The search concerned ZnBeTe2 (I-42d): at which thickness of a film with (110) faces would its ionisation energy be 5.22 eV, within 0.02 eV? It was carried out with PBEsol in the unnamed code. Only the settings 4.1, 6.2, 8.3 and 10.3 Å were open to calculation.

The search began at 6.2 Å, where the value came out at 5.36 eV.
The value was too high. Since one run alone did not indicate the direction, a second one followed at 10.3 Å, giving 5.23 eV.
This result met the target of 5.22 eV within the tolerance, which ended the search after two runs.